Notes on biaxial strain in the (001) plane and the target density of HfO2 (Pca2_1)

Goal for HfO2 (Pca2_1): find the biaxial strain in the (001) plane that gives a density of 10.49 g/cm³, to within 0.03 g/cm³. Runs are done in SevenNet 0.13.0 at the SevenNet-l3i5 level. The available settings are -1.2, 0, +1.2 and +2.4 %, and no others can be run.

Run 1, at +1.2 %, yields 10.15 g/cm³. Current value too low. As stretching a crystal usually lowers its density, 0 % is the setting to try now. It gives 10.33 g/cm³. A straight line through the last two runs reaches the target at about −1.1 %. The nearest available setting is −1.2 %, which gives 10.51 g/cm³. This meets the target of 10.49 g/cm³. Search ends.